The question is which of 16 crystals that contain silver has a density of 13.9 g/cm³, within 0.3 g/cm³. I calculated the density for one candidate at a time, with r2SCAN in VASP 6.6.1. Below is the mean atomic mass of each candidate, known before the search.

| candidate | mean atomic mass (u) |
|---|---|
| InAgAu2Sb (P3m1) | 147.68 |
| CdAg2SnTe2Se2 (Fmm2) | 107.50 |
| AgH (wurtzite) | 54.44 |
| HfAg3C (Pm-3m) | 102.82 |
| Cu2AgSn (F-43m) | 88.42 |
| Ag3Au3Sn2 (P-6m2) | 143.99 |
| InAgAu2 (Amm2) | 154.16 |
| GaAgSe2 (P-4m2) | 83.88 |
| GaAgTe2 (I-42d) | 108.20 |
| Al3Cu2Ag (P2/m) | 52.65 |
| TaAlAgRu (F-43m) | 104.22 |
| Ag3PbP7 (P2_1/m) | 67.97 |
| Ag2SiPbO4 (P-6m2) | 64.38 |
| K2Ag4S3 (C2/m) | 67.32 |
| Ag4TeSe (Pc) | 106.34 |
| Na2AgSbBr6 (Fm-3m) | 75.50 |

Earlier results tell us something about crystals that contain silver. When the mean atomic mass is higher, the density is mostly higher too. I relied on that.

1. Ag2SiPbO4 came first. Its density is 6.9 g/cm³.
2. The result is below the target. I moved to a crystal with a higher mean atomic mass, Ag3Au3Sn2 with 143.99 u. It comes out at 12.6 g/cm³.
3. The value is too low. Next came InAgAu2, with a higher mean atomic mass of 154.16 u. That gives 13.9 g/cm³.

That matches the target of 13.9 g/cm³. The search ends with this crystal, after three runs.